Task: find, among 12 crystals of space group Cm that contain sulfur, a crystal whose minimum direct gap is 0.494 eV (tolerance 0.040 eV). Method: PBE+D3(BJ), program: GPAW 26.7.0, one candidate per run. For each candidate, the mean nearest-neighbour distance is already available from previous calculations:

\begin{tabular}{lr}
\hline
candidate & mean nearest-neighbour distance (Å) \\
\hline
Al8Se5S3 & 2.38 \\
Ta2BiPS4O4 & 2.06 \\
GaIn5Se5S & 2.58 \\
W4SeS7 & 2.42 \\
Sn3Se5S & 2.68 \\
GaIn3Se3S & 2.54 \\
Ga2SeS & 2.40 \\
Ga8Te3Se3S2 & 2.47 \\
ZrHfSeS3 & 2.56 \\
In6Te3Se2S & 2.73 \\
Mo4SeS7 & 2.41 \\
Ga7InSe4S4 & 2.42 \\
\hline
\end{tabular}

The choice is guided by earlier results for crystals of space group Cm that contain sulfur: in these, a larger mean nearest-neighbour distance mostly comes with a smaller minimum direct gap.

First candidate: Ga2SeS, with 1.142 eV. Since the value exceeds the target, we move to a larger mean nearest-neighbour distance and take GaIn5Se5S, whose mean nearest-neighbour distance is 2.58 Å. The result is 0.468 eV. The tolerance is met, and the search ends with this crystal.